## Finding the biaxial strain in the (0001) plane that gives MnN (wurtzite) a desired Fermi velocity

To find out which biaxial strain in the (0001) plane gives MnN (wurtzite) a Fermi velocity of 4.01 ×10⁵ m/s, within 0.01 ×10⁵ m/s, we carry out a series of r2SCAN calculations in VASP. All structures were first relaxed with PBEsol and then used as they were. Calculations are available only at the following settings: -1, 0, +1 and +2 %.

Starting at 0 %, the result is 4.05 ×10⁵ m/s.

Since the result is too high and one point says nothing about the trend, we add a run at -1 %. It gives 4.01 ×10⁵ m/s. This is close enough to 4.01 ×10⁵ m/s to end the search, which took two runs in total.